The task is to identify which of 9 films that contain aluminium has a band gap of 2.610 eV, within 0.100 eV. The band gap is calculated for one candidate at a time with PBE in Quantum ESPRESSO 7.5. For each candidate, the mean nearest-neighbour distance is already known from previous calculations and is listed below.

| candidate | crystal structure | film | mean nearest-neighbour distance (Å) |
|---|---|---|---|
| Sc5AlN6(100) | C2/m | 13.4 Å | 2.161 |
| AlN(110) | zinc blende | 14.0 Å | 1.874 |
| AlInSe3(10-10) | R32 | 7.8 Å | 2.458 |
| AlPd(110) | CsCl type | 8.7 Å | 2.605 |
| AlGaO3(0001) | R-3 | 13.4 Å | 1.877 |
| ScAlO3(001) | C2/m | 11.5 Å | 1.826 |
| AlPd2(010) | Pnma | 6.2 Å | 2.537 |
| AlGaIn2N4(010) | Cm | 5.0 Å | 1.942 |
| AlInO3(010) | Cc | 12.3 Å | 1.818 |

Previous results for films that contain aluminium suggest that a larger mean nearest-neighbour distance is mostly accompanied by a smaller band gap. The next candidate is chosen on this basis.

A first calculation, for ScAlO3(001), gives 3.374 eV. With the result too high, a candidate with a larger mean nearest-neighbour distance is selected, namely AlGaIn2N4(010) at 1.942 Å. It yields 0.613 eV. A straight line through the last two results puts the target at a mean nearest-neighbour distance of about 1.858 Å. Of the remaining candidates, AlN(110) comes nearest (1.874 Å), and it gives 2.648 eV. The crystal sought has thus been found after three runs.